We search for the biaxial strain in the (001) plane at which the maximum zone-centre phonon frequency without LO shift of SiSn (Pmma) reaches 420 cm⁻¹ within 2 cm⁻¹, using PBEsol calculations in VASP. The available settings are limited to -2.4, -1.6, -0.8 and 0 %.

At 0 %, the first calculation yields 406 cm⁻¹. Because the first run already sits at the end of the available range and its result is too low, the search continues on the one remaining side with -0.8 %, which yields 415 cm⁻¹.

A straight line through the last two runs reaches the target at about -1.24 %. The nearest available setting is -1.6 %, which gives 423 cm⁻¹. Between -1.6 % and -0.8 %, two adjacent settings, the result passes the target of 420 cm⁻¹, but neither run lands within the tolerance. We report -1.6 % as the closest, with 423 cm⁻¹. Linear interpolation places the target at about -1.30 %.